Using LAMMPS with Stillinger-Weber, runs at several values of the biaxial strain in the (001) plane are made until the volume per atom of Cd2HgS3 (Imm2) is within 0.030 Å³ of 24.501 Å³. Runs are available only at the following settings: -2.25, -1.5, -0.75 and 0 %.

The first run, at 0 %, gives 24.933 Å³. Going to -0.75 % is the natural next step, because the value is too high and stretching a crystal usually gives it more volume. The run at -0.75 % gives 24.721 Å³. Drawing a straight line through the last two results puts the target near -1.53 %. The closest setting on offer is -1.5 %, and it gives 24.506 Å³. This result is close enough to the target of 24.501 Å³, and the search stops after three runs.